### Determination of the biaxial strain in the (001) plane at which Y3Si6N11 (P4bm) attains a given mean nearest-neighbour distance

The question to be answered is at which biaxial strain in the (001) plane the mean nearest-neighbour distance of Y3Si6N11 (P4bm) reaches 1.821 Å, within 0.001 Å. It is answered by calculations with r2SCAN in VASP 6.6.1. The settings at which a calculation may be performed are restricted to -1.5, 0, +1.5 and +3 %.

The search is begun at −1.5 %, where 1.802 Å is found. The next setting is fixed by the observation that stretching a crystal usually moves its atoms apart. As the present value is too low, the run is made at +1.5 %. It gives 1.820 Å. The result agrees with the target within the tolerance, so the search is stopped after two runs.